This search looks for the biaxial strain in the (001) plane at which ZrRu (CsCl type) has a maximum zone-centre phonon frequency without LO shift of 206.0 cm⁻¹, within 1.0 cm⁻¹. Each run uses PBEsol in VASP 6.6.1. Runs are available only at -3, -1.5, 0 and +1.5 %.

Run one is at 0 % and gives 191.8 cm⁻¹.

The result is too low. To learn the direction, a second run is made at -1.5 %. It gives 199.0 cm⁻¹.

A straight line through the last two runs reaches the target at about -3.0 %. The nearest available setting is -3 %. It gives 205.6 cm⁻¹.

This is within the tolerance of the target, so the search stops.

The table below lists all runs described above, in the order in which they were made.

| strain (%) | max. phonon at Γ, no LO shift (cm⁻¹) |
|---|---|
| 0 | 191.8 |
| -1.5 | 199.0 |
| -3 | 205.6 |